## Which biaxial strain in the (001) plane gives ZnIr2B2 (I4/mmm) the wanted mean nearest-neighbour distance

This search looks for the biaxial strain in the (001) plane at which the mean nearest-neighbour distance of ZnIr2B2 (I4/mmm) comes to 2.2297 Å, within 0.0020 Å, using PBE in VASP. The search is limited to the settings -3.6, -2.4, -1.2 and 0 %.

A first run at 0 % returns 2.2412 Å. The value so far is too high. Since stretching a crystal usually moves its atoms apart, the search moves to -2.4 %, which gives 2.2184 Å. A linear estimate from the last two runs puts the target near -1.2 %. We run at -1.2 %, the closest available setting, and obtain 2.2290 Å. With the result inside the tolerance around the target of 2.2297 Å, the search finishes after three runs.

The following table collects every run from this report in the order of execution.

| strain (%) | mean nearest-neighbour distance (Å) |
|---|---|
| 0 | 2.2412 |
| -2.4 | 2.2184 |
| -1.2 | 2.2290 |